For ScInPN (P3m1), the biaxial strain in the (0001) plane was sought at which the calculated mean nearest-neighbour distance equals 2.286 Å within 0.001 Å. All runs used PBE in VASP. Runs are restricted to 0, +0.75, +1.5 and +2.25 %.

The search begins at 0 %, where the result is 2.282 Å.

Because stretching a crystal usually moves its atoms apart, a result that is too low points to +1.5 % as the next setting. That run gives 2.290 Å.

From a straight line through the two most recent results, the target should be met at roughly +0.75 %. At +0.75 %, the nearest available setting, the result is 2.286 Å.

This lies within the tolerance, so the search ends here.